We look for the strain along [0001] under uniaxial stress that brings the transverse strain of Ti8C5 (R-3m) to 0.48 %, with a tolerance of 0.05 %. Each run uses GFN1-xTB in tblite. For this task, you pick your runs from -1.5, -0.75, +0.75 and +1.5 % and from nothing else.

Run one uses +0.75 % and returns −0.23 %. The current value is too low. From physics we know that a crystal that is stretched in one direction usually shrinks across it, so −0.75 % is the sensible next choice. It yields 0.25 %.

Drawing a straight line through the last two results puts the target near −1.47 %. The run at −1.5 %, the nearest setting, gives 0.50 %. This lies within the tolerance, so the search stops.